## Tuning the minimum direct gap of GaInP2 (P3m1) through the biaxial strain in the (0001) plane

We searched for the biaxial strain in the (0001) plane that gave GaInP2 (P3m1) a minimum direct gap of 0.490 eV, within 0.010 eV. The calculations used PBE in VASP 6.6.1. The answer had to come from runs at -1.6, -0.8, 0, +0.8 and +1.6 %. Those were the only settings allowed.

We started at -1.6 %. The result was 0.581 eV.

The first run sat at the edge of the available settings, and its value came out too high. That left one side to search. 0 % came next and gave 0.492 eV. The target was 0.490 eV, and this result fell within the tolerance. The search ended.